# Searching crystals of space group P4/mmm for a wanted density of states near the Fermi level

Here we have 10 crystals of space group P4/mmm, and we want the one whose density of states near the Fermi level is 0.33 states/eV per atom, give or take 0.02 states/eV per atom. The density of states near the Fermi level of each candidate gets calculated with r2SCAN in the unnamed plane-wave code, one after the other.

The table below lists the mean nearest-neighbour distance of each candidate, known from earlier calculations.

| candidate | mean nearest-neighbour distance (Å) |
|---|---|
| La2TiRuO6 | 2.10 |
| Mn5Ni4Pt | 2.54 |
| Ti3AlRu2 | 2.66 |
| Ti3Zn2W | 2.72 |
| HfTi3C4 | 2.15 |
| Ta2AlRu3 | 2.68 |
| NbAlRh2 | 2.62 |
| GaAuTeSe | 2.80 |
| InCuSn2 | 3.14 |
| ScHfCu2 | 2.78 |

So for crystals of space group P4/mmm, earlier results say the mean nearest-neighbour distance and the density of states near the Fermi level mostly rise together. A larger mean nearest-neighbour distance tends to mean a higher density of states near the Fermi level, and we pick on that basis.

The search opens with HfTi3C4, with a density of states near the Fermi level of 0.14 states/eV per atom.

Below the target. Next is Mn5Ni4Pt, whose mean nearest-neighbour distance is larger at 2.54 Å, giving 0.33 states/eV per atom.

So this is the crystal we were looking for.